# Finding the strain along [11-20] under uniaxial stress at which YScIn2N4 (R-3m) has the desired minimum optical phonon frequency

For YScIn2N4 (R-3m), the strain along [11-20] under uniaxial stress is sought at which the minimum optical phonon frequency equals 82.42 cm⁻¹ to within 0.40 cm⁻¹. The calculations use PBEsol in the unnamed plane-wave code. The available settings are limited to -4.5, -3, -1.5 and 0 %, and no runs can be made at other values.

A first run is made at 0 %. It gives 85.33 cm⁻¹. The first value, obtained at the extreme setting, exceeds the target. Only one side is left open, and the next run, with -3 %, gives 79.46 cm⁻¹.

By a linear estimate from the last two runs, the target lies near -1.5 %. The closest available setting, -1.5 %, gives 82.38 cm⁻¹. The target is 82.42 cm⁻¹, and this result falls within the tolerance. The search ends after three runs.